The task is to find which of 10 crystals that contain aluminium has a band gap of 1.86 eV, to within 0.20 eV. The band gap is calculated for one candidate at a time with HSE06 in VASP 6.6.1. Before these calculations, all structures had been relaxed using PBE.

Known values of mean atomic mass for the candidates are as follows.

<table>
<tr><th>candidate</th><th>mean atomic mass (u)</th></tr>
<tr><td>ScAlBi2O6 (P4/mmm)</td><td>58.6</td></tr>
<tr><td>AlB3N4 (P3m1)</td><td>14.4</td></tr>
<tr><td>Al7Sb3As4 (R3m)</td><td>61.0</td></tr>
<tr><td>Al3BSb4 (P-43m)</td><td>72.3</td></tr>
<tr><td>AlGa5SbN5 (Cm)</td><td>47.3</td></tr>
<tr><td>AlGaSbAs (Cm)</td><td>73.3</td></tr>
<tr><td>Al4B4Sb5As3 (P3m1)</td><td>61.5</td></tr>
<tr><td>AlGaInN3 (P3m1)</td><td>42.3</td></tr>
<tr><td>ScAlGa2N4 (P3m1)</td><td>33.4</td></tr>
<tr><td>Lu2AlGaO6 (R3)</td><td>54.3</td></tr>
</table>

Among crystals that contain aluminium, a higher mean atomic mass has generally gone with a smaller band gap in earlier results, and the search is steered accordingly.

Starting with Al7Sb3As4, the band gap comes out at 1.25 eV.

This is below the target, so a crystal with a lower mean atomic mass was chosen next: Lu2AlGaO6, whose mean atomic mass is 54.3 u. It gives 5.26 eV.

From the last two results, a linear estimate puts the target at a mean atomic mass of roughly 60.0 u. Among those left, ScAlBi2O6 is nearest with 58.6 u. It yielded 1.84 eV.

That matches the target of 1.86 eV, so this is the crystal being looked for.